Which of 13 films with (110) faces that contain copper has a work function of 4.796 eV, within 0.050 eV? The work function is calculated for one candidate at a time, with PBE in VASP 6.6.1. Earlier calculations give the mean nearest-neighbour distance of each candidate. The table below lists them.

| candidate | crystal structure | film | mean nearest-neighbour distance (Å) |
|---|---|---|---|
| TiCu(110) | P4/nmm | 8.8 Å | 2.562 |
| ZnNiCuPt(110) | Pmm2 | 6.5 Å | 2.572 |
| ZnCu4(110) | I4/m | 4.1 Å | 2.481 |
| CuSe2(110) | Pa-3 | 8.7 Å | 2.412 |
| CuSn4(110) | Ccce | 5.7 Å | 2.713 |
| Ni2CuPt(110) | – | 8 Å, Cu at the surface | 2.508 |
| AlInCu(110) | – | 9 Å, In at the surface | 2.621 |
| ZnCu(110) | CsCl type | 4.2 Å | 2.586 |
| Al3InCu2(110) | Fmm2 | 6.6 Å | 2.568 |
| Zr2CuOs(110) | P4/mmm | 4.6 Å | 2.655 |
| YZr2Cu3(110) | – | 7 Å, Zr at the surface | 2.828 |
| MnAlInCu(110) | P4mm | 8.4 Å | 2.608 |
| NiCu2(110) | C2/m | 9.9 Å | 2.461 |

Earlier results for films with (110) faces that contain copper suggest a rule. A larger mean nearest-neighbour distance mostly comes with a smaller work function. Candidates were chosen with this in mind.

1. The first candidate is Zr2CuOs(110). Its work function is 3.857 eV.
2. This is too low. A crystal with a smaller mean nearest-neighbour distance is next. This is CuSe2(110), with a mean nearest-neighbour distance of 2.412 Å. It gives 5.196 eV.
3. By a linear estimate, the target lies at a mean nearest-neighbour distance of about 2.485 Å. The nearest candidate left is ZnCu4(110) (2.481 Å). It gives 4.210 eV.
4. The last two results define a straight line. It reaches the target near a mean nearest-neighbour distance of 2.440 Å. NiCu2(110), with 2.461 Å, is closest. It yields 4.520 eV.

Of the values computed in four runs, the one for NiCu2(110) (4.520 eV) came closest. By those results and the search rule, the wanted crystal should have a mean nearest-neighbour distance between 2.412 Å and 2.461 Å. No untried candidate falls there, so the search ends without a result.